Screening of crystals of space group Amm2 for a given formation energy

Calculations with r2SCAN in VASP are used to find which of 14 crystals of space group Amm2 has a formation energy of -2.440 eV/atom to within 0.100 eV/atom, treating one candidate at a time. Earlier calculations provide the mean nearest-neighbour distance for every candidate. These values are given in the following table.

| candidate | mean nearest-neighbour distance (Å) |
|---|---|
| CdSnSb2 | 2.805 |
| Mg6CuSb | 2.840 |
| Ta3VO10 | 1.821 |
| Pd2Pt4Ge3 | 2.506 |
| Zr2HfTiO8 | 2.004 |
| NbAlRu | 2.612 |
| Zr3HfTi2N6 | 2.187 |
| GaIn3Sb3N | 2.418 |
| KScPb2Se6 | 2.759 |
| YNiC2 | 1.825 |
| Ti2TaPd3Si3 | 2.499 |
| ZnCdSi4O10 | 1.737 |
| TaNb2AsO10 | 1.811 |
| ZrSi3C4 | 1.922 |

For crystals of space group Amm2, the formation energy is mostly higher where the mean nearest-neighbour distance is larger, according to earlier results. This relation informs the selection.

The first candidate is ZrSi3C4, with a calculated formation energy of -0.119 eV/atom. Since the value exceeds the target, the next candidate should have a smaller mean nearest-neighbour distance. The calculation for ZnCdSi4O10, whose mean nearest-neighbour distance is 1.737 Å, gives -2.419 eV/atom. This lies within the tolerance, and the crystal is accordingly the one being looked for.